At which thickness of a film with (11-20) faces does the work function of HfTaN2 (P-6m2) come to 4.165 eV, within 0.006 eV? We determine this with r2SCAN in VASP. The crystal structures come from an earlier relaxation with PBEsol. The available settings are 4.5, 6, 7.5 and 9 Å, and no others.

At 4.5 Å, the first run yields 4.138 eV. A first result below the target at the outermost setting leaves only one direction open. The search therefore turns to 6 Å and finds 4.164 eV. The result meets the target within the tolerance, and the search stops after two runs.